Target: a Young's modulus of 48 GPa, within 8 GPa. Candidates: 16 crystals of space group F-43m. Each is calculated with PBEsol in GPAW 26.7.0, one at a time. The table below lists the volume per atom of each candidate from earlier calculations.

| candidate | volume per atom (Å³) |
|---|---|
| Fe2CoGe | 11.271 |
| SnSiO4 | 22.483 |
| Li2MgCd | 18.770 |
| LiCdAuSn | 18.735 |
| SiCO4 | 13.488 |
| LiAgPtSn | 16.367 |
| LiTiFePt | 12.880 |
| CsNaGeF6 | 17.034 |
| CsNaGeCl6 | 29.305 |
| TiInFeCo | 13.333 |
| CsRbMnH6 | 17.848 |
| TiAlCuPt | 14.157 |
| CaLiAlAg | 19.334 |
| KAl2Ga | 21.287 |
| MgSc4ZnS8 | 20.604 |
| CsRbMnF6 | 18.347 |

Earlier data on crystals of space group F-43m show a trend. A larger volume per atom mostly comes with a lower Young's modulus.

CaLiAlAg is calculated first. The Young's modulus is 37 GPa.

The value is below the target, so we pick a smaller volume per atom. Li2MgCd has 18.770 Å³ and gives 43 GPa.

This crystal matches the target. No further candidates are needed.